Setting the minimum optical phonon frequency of AlP (NiAs type) by varying the biaxial strain in the (0001) plane

Calculations with PBE in SIESTA are used to find the biaxial strain in the (0001) plane at which the minimum optical phonon frequency of AlP (NiAs type) equals 179.00 cm⁻¹ within 0.60 cm⁻¹. The available settings are -0.5, 0, +0.5 and +1 %. No other setting can be run.

First, +1 %: the run gives 175.83 cm⁻¹. Since the first run already used an end setting and fell short, the remaining candidates all lie on one side of it. Of these, 0 % was tried next and gave 183.64 cm⁻¹. By a straight line through the last two runs, the target lies at about +0.59 %. Taking the nearest setting, +0.5 %, the result is 179.28 cm⁻¹. This is within the tolerance. The search is complete after three runs.